At which strain along [0001] under uniaxial stress does the minimum direct gap of LiSbTe2 (P-3m1) reach 0.923 eV, within 0.010 eV? Calculations with HSE06@PBE in GPAW 26.7.0 should answer this. The structures come from an earlier relaxation with PBEsol. Calculations can be done at -3, -2, -1 and 0 % and at no other setting.

The first run, at 0 %, gives 1.123 eV. Too high on the first run, at the edge of the range. Only one direction is left to search. With −1 %, the result is 1.061 eV. Drawing a straight line through the last two results gives roughly −3.2 %. The nearest setting we can use is −3 %, and it gives 0.929 eV. That matches 0.923 eV within the tolerance, so no more runs are needed.